The biaxial strain in the (001) plane at which CdCu2GeSe4 (I-42m) reaches a target density

This section looks at the density of CdCu2GeSe4 (I-42m). We look for the biaxial strain in the (001) plane where it equals 5.80 g/cm³, within 0.01 g/cm³. All runs use PBEsol+U in VASP. The runs are limited to -3.6, -2.4, -1.2 and 0 %.

We begin with a run at 0 %. It gives 5.75 g/cm³. The result was too low, so the setting had to change. From physics, stretching a crystal usually lowers its density. This points to -1.2 %, which gave 5.80 g/cm³. This is within the tolerance, and the search is finished.